### Finding the strain along [0001] under uniaxial stress that gives GaInAsN (R3m) a chosen density

For GaInAsN (R3m), I searched for the strain along [0001] under uniaxial stress that gives a density of 5.77 g/cm³ within 0.01 g/cm³, using calculations with SevenNet-l3i5 in SevenNet 0.13.0. I could only run the calculations at -2, -1, 0, +1 and +2 %.

I began with a run at −1 %, which gave 5.84 g/cm³. The value so far was too high. Since stretching a crystal usually lowers its density, I moved to 0 %, which gave 5.81 g/cm³. A linear estimate from the last two runs put the target at about +1.3 %. I could not use that value exactly, so I ran +1 % instead and obtained 5.77 g/cm³. Because this result is within the tolerance of the target, I did not need any further runs.

For reference, the table gives each of these runs in the sequence I ran them.

| strain (%) | density (g/cm³) |
|---|---|
| −1 | 5.84 |
| 0 | 5.81 |
| 1 | 5.77 |